### Search over biaxial strain in the (100) plane for a prescribed minimum optical phonon frequency of NbMo (Cmmm)

This search determines the biaxial strain in the (100) plane that brings the minimum optical phonon frequency of NbMo (Cmmm) to 175 cm⁻¹, within 1 cm⁻¹. Calculations use PET-OMat-S and are performed in UPET. Runs are available only at the following settings: -1.5, 0, +1.5 and +3 %.

The initial calculation at 0 % yields 181 cm⁻¹.

Result too high. To establish the direction, the next run is at +3 %: 170 cm⁻¹.

The last two results, joined by a straight line, put the target near +1.6 %. The run is made at +1.5 %, the closest available setting, and gives 175 cm⁻¹.

The search is terminated: the tolerance is satisfied after three runs.